### Which of the crystals that contain chromium meets a volume per atom target

The search covers 11 crystals that contain chromium. Sought: a volume per atom of 12.965 Å³ within 0.500 Å³, calculated with PBEsol in GPAW, one candidate per run.

Each candidate's mean atomic mass is already available:

```
candidate	structure	mean atomic mass (u)
NbCr2AlS6	R3	42
CrBe12	I4/mmm	12
CrAl8Mo	C2/m	36
CrF2	P2_1/c	30
CrCuS2	R3m	45
VCrAs2	P-3m1	63
MnCrC2	Amm2	33
Cs2CrF6	Fm-3m	48
CsCrCl3	P6_3/mmc	58
CrTe	NiAs type	90
Hf3CrN4	Pm-3m	80
```

For crystals that contain chromium, mean atomic mass and volume per atom have mostly risen together in earlier results: a higher mean atomic mass, a larger volume per atom. Candidates are picked accordingly.

1. For Cs2CrF6, calculated first, the result is 19.473 Å³.
2. A lower mean atomic mass should lower the result. Candidate CrF2 (30 u) gives 12.960 Å³.

That matches the target within tolerance. The search ends with this crystal.